I searched for the biaxial strain in the (0001) plane at which the band gap of WMoS4 (P-6m2) comes to 1.38 eV, with a tolerance of 0.01 eV, running HSE06 in VASP 6.6.1. The structures were relaxed beforehand with PBE+D3(BJ), not with the method used for these values. I can only run the calculations at -1, 0, +1 and +2 %, so the answer has to come from one of those settings.

My first run was at 0 %, which gives 1.35 eV. That falls short of the target. With only one run the direction is unknown, so I checked +1 %, which gives 1.29 eV. That step went the wrong way, so I tried -1 %, on the other side. It gives 1.38 eV. This is close enough to 1.38 eV, so no further runs were needed.